We ask which of 10 crystals of space group Cmmm has a minimum direct gap of 1.29 eV, within 0.06 eV, and calculate the minimum direct gap one candidate at a time with WC in GPAW 26.7.0. The crystal structures stem from an earlier r2SCAN relaxation.

Each candidate comes with a known mean atomic mass, listed below.

```
candidate  mean atomic mass (u)
TiGeO4                     30.7
Hf2GeSnO8                  56.4
Ta2O5                      63.1
TiSnO4                     38.4
WTeO6                      50.9
ZrSnO4                     45.7
ZrHf2TiO8                  52.0
HfSnO4                     60.2
SrZn2O3                    44.4
BiSbO4                     65.8
```

The choice follows a trend in earlier results for crystals of space group Cmmm: a higher mean atomic mass usually comes with a larger minimum direct gap.

1. We begin with Hf2GeSnO8, which gives 1.95 eV.
2. Since the value lies above the target, we choose a lower mean atomic mass and calculate SrZn2O3 (44.4 u), which gives 1.30 eV.

This crystal is the one the search looks for, so it ends here.